Finding the biaxial strain in the (001) plane that gives NiPtGe2 (Pmn2_1) the wanted density

For NiPtGe2 (Pmn2_1), we search for the biaxial strain in the (001) plane that gives a density of 11.013 g/cm³ within 0.009 g/cm³, calculating each setting with r2SCAN in VASP 6.6.1. Keep in mind that calculations are available only at -1, -0.5, 0, +0.5 and +1 %, so the answer has to be one of these settings.

A first run at +1 % gives 10.965 g/cm³. So far the result is too low. Recall that stretching a crystal usually lowers its density. Following that, we try +0.5 % next and obtain 11.011 g/cm³. That is close enough to the target of 11.013 g/cm³, and the search ends after two runs.